We calculate the band gap of 14 crystals that contain gallium one by one with PBEsol in ABINIT 10.8.3 until one lands within 0.090 eV of 1.765 eV.

Earlier calculations give the formation energy of each candidate, as listed below.

| candidate | structure | formation energy (eV/atom) |
|---|---|---|
| Al2Ga2Sb3As | R3m | −0.147 |
| Ga2O3 | C2/m | −1.933 |
| VGaO4 | P-42_1m | −2.082 |
| GaN | rock salt | −0.196 |
| Zn2Al3GaO8 | R-3m | −2.497 |
| GaInAsN | Cm | −0.031 |
| Sc2GaInO6 | P-3m1 | −2.535 |
| Ga3AsPN | Imm2 | −0.223 |
| GaB3P4 | P-43m | −0.221 |
| Ga3InP4 | I-42m | −0.346 |
| GaBP2 | P3m1 | −0.152 |
| TiGa2Ag | P-6m2 | −0.244 |
| Sc2AlGaIn2N6 | Cm | −0.917 |
| GaIn2N3 | Cm | −0.181 |

Within crystals that contain gallium, a higher formation energy mostly means a smaller band gap, as earlier results show. This trend steers the selection.

The first calculation, for TiGa2Ag, returns a band gap of 0.000 eV. To raise the value, we pick a crystal with a lower formation energy, Ga2O3 at −1.933 eV/atom. It gives 2.236 eV. Above target. Next comes Sc2AlGaIn2N6, with a higher formation energy (−0.917 eV/atom), and the result is 1.825 eV. The result lies within the tolerance, so this is the crystal we look for, found after three runs.